## Ca2N (R-3m): pressure required for a given density

Calculations with PET-OMAD-S in UPET were used to find at which pressure the density of Ca2N (R-3m) came to 2.330 g/cm³, within 0.020 g/cm³. Calculations could be carried out only at 0, 1.5, 3 and 4.5 GPa.

The first run, at 0 GPa, gave 2.103 g/cm³. 1.5 GPa was tried next and gave 2.340 g/cm³. It had been chosen because the value was too low and because pressure raises the density.

This was within the tolerance, and the search ended. Interpolating between the runs, exactly 2.330 g/cm³ would have been reached at about 1.44 GPa.